Which of 11 crystals that contain gallium has a band gap of 0.850 eV, within 0.100 eV? Candidates are calculated one at a time, using HSE06 in the unnamed plane-wave code. Structure relaxation used a different method: PBE.

For every candidate, the mean atomic mass is already known:

\begin{tabular}{lrr}
\hline
candidate & structure & mean atomic mass (u) \\
\hline
Ba2GaPO6 & Pmm2 & 47.1 \\
Ga6Sb3As2P & P31m & 80.4 \\
GaIn2Sb2P & P3m1 & 95.6 \\
Ga6SbAs3P2 & Cm & 68.9 \\
AlGaInTe2S2 & Pm & 75.8 \\
Ga2InSbAs2 & P3m1 & 87.6 \\
Sc2Al3GaN6 & C2/m & 27.1 \\
Ga3O4 & Fd-3m & 39.0 \\
Al3Ga2BN6 & P3m1 & 26.3 \\
Y3GaN4 & R-3m & 49.1 \\
Sr2GaSbO6 & P4/mmm & 46.3 \\
\hline
\end{tabular}

Among crystals that contain gallium, a higher mean atomic mass mostly goes with a smaller band gap. Earlier results show this. The choice of candidate follows it. Y3GaN4 is calculated first. It gives 1.688 eV. Too high. Ga6SbAs3P2, with a higher mean atomic mass of 68.9 u, comes next. It yields 0.852 eV. This is the crystal that was looked for. The search took two runs.